Calculations with r2SCAN in VASP 6.6.1 were used to find at which biaxial strain in the (001) plane the minimum direct gap of MgZnSn4O10 (Amm2) came to 2.07 eV, within 0.01 eV. No runs were possible at settings other than -2, -1, 0, +1 and +2 %.

At 0 %, the first result was 2.16 eV. The result lay above the target, and a second point was needed to find the direction. At -1 % the value was 2.20 eV. The straight line through the two latest points met the target at about +2.3 %. At +2 %, the nearest available setting, the result was 2.07 eV. The result matched the target of 2.07 eV within the tolerance, and no further runs were made.